This report tracks a search: we vary the strain along [001] under uniaxial stress for AlInAsP (Pmm2) until its minimum direct gap reaches 0.885 eV within 0.010 eV, calculating with LDA in FLEUR. All structures have already been relaxed with PBEsol, and we use them as they are. At present the workflow accepts just the settings -1.5, 0, +1.5 and +3 %.

We begin with a run at 0 %, which gives 0.911 eV. This is too high, and one run does not show which way to go, so we make a second run at -1.5 %. It gives 0.969 eV. That step moves away from the target. We therefore try +1.5 %, on the other side, and get 0.845 eV. Between 0 % and +1.5 %, which sit next to each other among the available settings, the result crosses 0.885 eV without either run landing within the tolerance. The search reports 0 % as the closest, at 0.911 eV. Linear interpolation gives about +0.6 %.